**The biaxial strain in the (0001) plane at which LaYAl2O6 (R32) reaches the wanted volume per atom**

You wanted to know what biaxial strain in the (0001) plane brings the volume per atom of LaYAl2O6 (R32) to 10.345 Å³, give or take 0.030 Å³. I ran PET-MAD-S 1.6 calculations in UPET to find out. The set-up only allows runs at -2, -1, 0, +1 and +2 %, so I can't check any intermediate values.

A first calculation at +2 % came out at 10.852 Å³. Because stretching a crystal usually gives it more volume, a value that is too high tells you which side of the range to search. I therefore went to 0 % and got 10.520 Å³. Going by a straight line through the two most recent runs, the target should lie near −1.1 %. I used the nearest available setting, −1 %, which gave 10.356 Å³. That falls within the tolerance, so no further runs were needed.